The question was which of 9 crystals of four elements comes to a mean nearest-neighbour distance of 2.02 Å, within 0.03 Å. I calculated the mean nearest-neighbour distance one candidate at a time with PET-OMat-S in UPET 0.3.1.

The mean atomic mass, which did not need calculating, is given for each candidate in the table below.

| candidate | structure | mean atomic mass (u) |
|---|---|---|
| CoNiCuRu | F-43m | 70.56 |
| Ca2TaFeO6 | I4/m | 41.29 |
| Al2GaInN4 | P1 | 36.82 |
| Fe5Co6CuPt2 | P4mm | 77.61 |
| ZrCo5RuGe6 | Cmm2 | 70.98 |
| Al4CoNi2Rh | Imma | 48.39 |
| InCoAgSb | Pmn2_1 | 100.85 |
| TaWSi3Ge | P4mm | 86.95 |
| Al4CoPtRu2 | P4/mmm | 70.51 |

For crystals of four elements, earlier results show the mean atomic mass and mean nearest-neighbour distance mostly rise together: where the mean atomic mass is higher, the mean nearest-neighbour distance is mostly larger as well. That guided the choice.

My first choice was TaWSi3Ge, and its mean nearest-neighbour distance turned out to be 2.66 Å. To bring the value down, the next candidate needed a lower mean atomic mass, so I took Al2GaInN4 (36.82 u), which gave 1.95 Å. From a straight line through the last two results I estimated a mean atomic mass of about 41.76 u, and Ca2TaFeO6, at 41.29 u, was the closest one still untried. Its result was 2.07 Å. We have now finished three runs without finding a suitable crystal. Taken together, the search rule and the results suggest a mean atomic mass somewhere between 36.82 u and 41.29 u, with 2.02 Å as the value we were after, but there is no candidate left to try in that range. For reference, the closest value came from Ca2TaFeO6, which gave 2.07 Å.